The exercise asked which of 11 films with (11-20) faces had a surface energy of 1.406 J/m², within 0.040 J/m². The surface energy was calculated with MACE-MPA-0 in MACE 0.3.16, one candidate at a time.

The mean nearest-neighbour distance of each candidate was already known from earlier calculations and is listed below.

| candidate | crystal structure | film | mean nearest-neighbour distance (Å) |
|---|---|---|---|
| Al2AsP(11-20) | P3m1 | 6.0 Å | 2.3590 |
| RbSmS2(11-20) | R-3m | 6.2 Å | 2.8732 |
| VMoN2(11-20) | P6_3/mmc | 5.6 Å | 1.9709 |
| LiYNCl(11-20) | R3m | 3.5 Å | 2.1448 |
| Ga4SbAsP2(11-20) | R3m | 10.2 Å | 2.4090 |
| LiInO2(11-20) | R-3m | 4.8 Å | 2.0485 |
| CoNiSi4(11-20) | R-3m | 5.7 Å | 2.3032 |
| Al4GaSb5(11-20) | R3m | 4.4 Å | 2.6515 |
| InN(11-20) | wurtzite | 3.6 Å | 2.0833 |
| AlGaInP3(11-20) | P3m1 | 8.0 Å | 2.3779 |
| Al3In2P5(11-20) | R3m | 6.0 Å | 2.3910 |

Among films with (11-20) faces, earlier results showed that the surface energy was mostly lower where the mean nearest-neighbour distance was larger. The search followed this trend. We began with Al4GaSb5(11-20) and obtained 0.446 J/m². The value lay below the target, so the search moved to a smaller mean nearest-neighbour distance. For InN(11-20), with 2.0833 Å, the calculation gave 1.011 J/m². The last value fell short of the target, so VMoN2(11-20), with its smaller mean nearest-neighbour distance of 1.9709 Å, was calculated next, giving 1.792 J/m². Drawing a straight line through the last two results, we estimated that the target lay at a mean nearest-neighbour distance of about 2.0265 Å. The closest remaining candidate was LiInO2(11-20) (2.0485 Å), which gave 1.422 J/m². The value was close enough to 1.406 J/m², and the search stopped with this crystal.